Volume per atom of Mg2Cd2Te3Se (Fmm2) as a function of biaxial strain in the (001) plane

At which biaxial strain in the (001) plane does the volume per atom of Mg2Cd2Te3Se (Fmm2) reach 32.136 Å³, within 0.020 Å³? PBEsol calculations in VASP 6.6.1 answer this. The entries for this crystal cover 0, +0.8, +1.6 and +2.4 % and no other settings.

The search begins at +1.6 % with a result of 32.264 Å³. The current result is too high, and stretching a crystal usually gives it more volume. The search therefore moves to +0.8 %. This gives 32.141 Å³. This value is close enough to 32.136 Å³, so no further runs are needed. Total: two runs.